For AlBAsN (R3m), the task is to find the biaxial strain in the (0001) plane at which the Poisson's ratio comes to 0.2384, give or take 0.0030. The runs were done with PBEsol in Quantum ESPRESSO. One thing to be aware of is that the setting cannot be varied freely. Runs are possible at -3, -2, -1 and 0 % and at no other values.

At 0 %, the starting point, the result is 0.2244. Starting at an extreme setting has a useful consequence here: the value was too low, so every remaining candidate lies on the same side. The next run used -2 % and returned 0.2641.

If the value changed linearly, the target would be reached near -0.7 %. So the next run is at -1 %, the nearest setting available, giving 0.2373. This result is within the tolerance, which ends the search.